Goal: the biaxial strain in the (001) plane where Si3GeO8 (C2/m)'s density comes to 4.68 g/cm³, within 0.01 g/cm³. Calculations are done with SevenNet-0 in SevenNet. The choice of setting is limited to -2.4, -1.6, -0.8 and 0 %.

At -2.4 %, the first run gives 4.79 g/cm³. At this point the value is too high. The next setting follows from a known fact: stretching a crystal usually lowers its density. So we take -0.8 %. This gives 4.72 g/cm³. Draw a straight line through the last two results. It meets the target near +0.11 %. So the next run is at 0 %, which gives 4.68 g/cm³. This is within the tolerance of the target value. We stop here after three runs.